### Selection of a crystal from crystals that contain iron by its mean nearest-neighbour distance

Sought: a crystal among 11 crystals that contain iron whose mean nearest-neighbour distance is 2.57 Å, within 0.02 Å. The mean nearest-neighbour distance is obtained with LDA in Quantum ESPRESSO, for one candidate at a time. The candidates are listed below together with their known mean atomic mass.

\begin{tabular}{lrr}
\hline
candidate & structure & mean atomic mass (u) \\
\hline
FeCo2Si & Heusler & 50.4 \\
La2TiFeS6 & Fm-3m & 57.4 \\
Nb2FeRuSb2 & P-4m2 & 97.7 \\
FeN & zinc blende & 34.9 \\
FeCo3 & Cu3Au type & 58.2 \\
BaFe2Se3 & Cmcm & 81.0 \\
Fe4Co3Pd & Im-3m & 63.3 \\
Fe2Co2Pt & I4mm & 84.9 \\
FeCoPb2O6 & Fm-3m & 62.5 \\
FeTe2 & Pnnm & 103.7 \\
LiFeS2 & P-3m1 & 31.7 \\
\hline
\end{tabular}

A trend known from earlier results for crystals that contain iron was used: a higher mean atomic mass mostly goes with a larger mean nearest-neighbour distance.

1. For the first candidate, Fe4Co3Pd, a value of 2.45 Å is found.
2. With the result too low, BaFe2Se3 is taken next, as its mean atomic mass of 81.0 u is higher. It gives 2.41 Å.
3. Contrary to the rule of thumb, BaFe2Se3 lies further from the target. The mean atomic mass alone therefore does not decide the result, and the search goes on. Since the value is too low, a candidate with a higher mean atomic mass is chosen. Nb2FeRuSb2 (97.7 u) gives 2.56 Å.

The target 2.57 Å is thereby met, so this crystal was taken as the one looked for.